The biaxial strain in the (001) plane needed for a given volume per atom of HfO2 (P4_2/nmc)

For HfO2 (P4_2/nmc), the task is to find the biaxial strain in the (001) plane at which the volume per atom comes to 11.368 Å³, give or take 0.030 Å³. The runs were done with PBE in CP2K. Since the calculations can only be done at -1.6, -0.8, 0, +0.8 and +1.6 %, the question really comes down to which of these settings gets closest.

A first run at 0 % gives 11.042 Å³.

The current result is too low, and stretching a crystal usually gives it more volume. Putting those two together, the next setting to try was +1.6 %. It gave 11.351 Å³. Since this is within the tolerance, the search is finished, with two runs in total.